**Finding the biaxial strain in the (100) plane that gives Ga2O3 (C2/m) a chosen minimum direct gap**

At what biaxial strain in the (100) plane does the minimum direct gap of Ga2O3 (C2/m) come to 2.00 eV, within 0.01 eV? I answered this with PBE calculations in Quantum ESPRESSO. It should be said that runs could only be carried out at 0, +1.5, +3 and +4.5 %, and no intermediate settings were considered.

I started at 0 %, which gives 2.03 eV. The first run used the setting at one end of the available range, and the value it gave was too high. This meant that only the settings on one side of it were left to try, so the next run used +3 %, which gave 1.89 eV. Since the target falls between the values at 0 % and +3 %, I tried +1.5 %, which lies between them, and it gives 1.96 eV. The search found no setting within the tolerance. The results for 0 % and +1.5 %, which are neighbours, lie on either side of the target of 2.00 eV. Of these, 0 % is closer, with 2.03 eV. By linear interpolation, the target would be reached at about +0.6 %.

The following table brings together all of the runs, listed in the order they were completed.

```json
[
  {"strain (%)": 0, "minimum direct gap (eV)": 2.03},
  {"strain (%)": 3, "minimum direct gap (eV)": 1.89},
  {"strain (%)": 1.5, "minimum direct gap (eV)": 1.96}
]
```